Searching among crystals that contain tin for a crystal with a chosen effective electron mass

Which of 8 crystals that contain tin has an effective electron mass of 0.13 mₑ, to within 0.01 mₑ? The effective electron mass is calculated for one candidate after another with revPBE in SIESTA. Relaxation of the structures had been done with PBEsol before this step.

From earlier calculations, band gap is already known for each candidate:

```
candidate          band gap (eV)
BaAl2SnO6 (I-42m)           0.89
TiSnPb2O6 (Amm2)            2.26
Si2GeSn3N8 (Pm)             1.29
Ge3Sn3N8 (R-3m)             0.58
HfTiSn2O6 (Amm2)            1.98
Mg2SiSnN4 (I-4)             2.35
Ge2SnN4 (R3m)               1.07
Sr3HfSnO7 (I4mm)            3.07
```

Among crystals that contain tin, a larger band gap has mostly gone with a larger effective electron mass in earlier results, and the choice here follows this.

Starting with Ge2SnN4, the calculation gives 0.15 mₑ. Too high. Next is BaAl2SnO6, whose band gap of 0.89 eV is smaller, with a result of 0.26 mₑ. Against the rule of thumb, BaAl2SnO6 lands further from the target, which shows that band gap alone does not decide. The search continues. Since the result is above the target, Ge3Sn3N8 is chosen next for its smaller band gap of 0.58 eV. Its result is 0.13 mₑ. Being within the tolerance, this crystal concludes the search.